Among 12 crystals of three elements, we look for a net spin moment per atom of 0.43 μB, allowing a tolerance of 0.04 μB. The net spin moment per atom is computed with MS2 in VASP 6.6.1, one candidate at a time. Prior to these calculations, the structures were relaxed with PBE. The density of states near the Fermi level of each candidate is known from earlier calculations and is listed in the following table.

```
candidate          DOS within 0.2 eV of the Fermi level (states/eV per atom)
TiCo4W (F-43m)                                                         0.894
Mn6GePb (P4/mmm)                                                       0.614
NaDyS2 (R-3m)                                                          0.666
FeCuSe2 (P3m1)                                                         1.048
MnMoN2 (P-6m2)                                                         0.467
NdAlGe (I4_1md)                                                        0.865
LaMn2Si2 (I4/mmm)                                                      0.568
MnIr3N (Pm-3m)                                                         0.825
Al5CoAg2 (P-3m1)                                                       0.388
FeNi3Pt (I4mm)                                                         0.778
Zr2FeB2 (P4/mbm)                                                       0.186
Mn3FeP4 (Pm)                                                           0.382
```

Among crystals of three elements, a higher density of states near the Fermi level has mostly gone together with a larger net spin moment per atom in earlier results, and the choice of candidates is guided by this.

The search begins with Zr2FeB2. Its net spin moment per atom is 0.00 μB.

Because this is too low, the search moves to Al5CoAg2, a crystal with a higher density of states near the Fermi level of 0.388 states/eV per atom. Its result is 0.13 μB.

The last two results define a straight line that reaches the target at a density of states near the Fermi level of about 0.854 states/eV per atom. The nearest candidate still available is NdAlGe, with 0.865 states/eV per atom, and its result is 1.10 μB.

A straight line through the last two results puts the target at a density of states near the Fermi level of about 0.536 states/eV per atom. Of the crystals left, LaMn2Si2 comes nearest, with 0.568 states/eV per atom, and gives 0.80 μB.

The value exceeds the target, so we turn to a lower density of states near the Fermi level and calculate MnMoN2 (0.467 states/eV per atom), which yields 0.76 μB.

For the wanted crystal, the guiding rule and the computed results point to a density of states near the Fermi level in the range from 0.388 states/eV per atom to 0.467 states/eV per atom. None of the candidates not yet tried lies within that range, and so the search stops after the five runs. The nearest value we obtained was 0.13 μB, for Al5CoAg2.